# Dependence of the density of Mg2GaAgS4 (Pmn2_1) on the share of S replaced by Se

For Mg2GaAgS4 (Pmn2_1), the share of S replaced by Se is varied until the calculated density equals 3.33 g/cm³ within 0.05 g/cm³. All runs use r2SCAN in VASP. Calculations are available only at the settings 0, 37.5, 50, 87.5 and 100 %.

The first run, at 87.5 %, gives 4.28 g/cm³. This is too high. A single run does not show which way the setting should move, so a second run is made at 50 %. It gives 3.91 g/cm³. Since the previous step was in the right direction but too short, the search goes further, to 37.5 %, where the result is 3.77 g/cm³. A further step in the same direction is needed, as the target was not yet reached. At 0 %, the result is 3.33 g/cm³. This is close enough to the target of 3.33 g/cm³, and the search stops.